# Target volume per atom within crystals of space group P4/mmm

The task is to find, among 13 crystals of space group P4/mmm, one whose volume per atom is 15.45 Å³ within 0.50 Å³. Calculations use r2SCAN in VASP, one crystal at a time.

Already available for all candidates is the mean atomic mass:

```
candidate,mean atomic mass (u)
BaPd2Bi2,154
LaScP2,61
BaSr2Sn3O9,54
NiPt2Os,160
VPt,123
AgRu,104
Ba2ZrHfO6,64
BaCaSn4Pb2O12,63
Ba4ZrHf2TiO12,62
Ba3HfSn2O9,65
SrTi2SnO6,40
ZrMoC2,53
ZrTi2Ge3O9,37
```

Among crystals of space group P4/mmm, a higher mean atomic mass has mostly gone with a larger volume per atom in earlier results, and the choice follows this.

ZrMoC2 is run first and yields 11.58 Å³.

The result falls short, so the search moves to a higher mean atomic mass: Ba3HfSn2O9 (65 u) yields 14.21 Å³.

Too low, so next is AgRu, with its higher mean atomic mass (104 u). It comes out at 15.37 Å³.

With this result the search is complete: this crystal meets 15.45 Å³.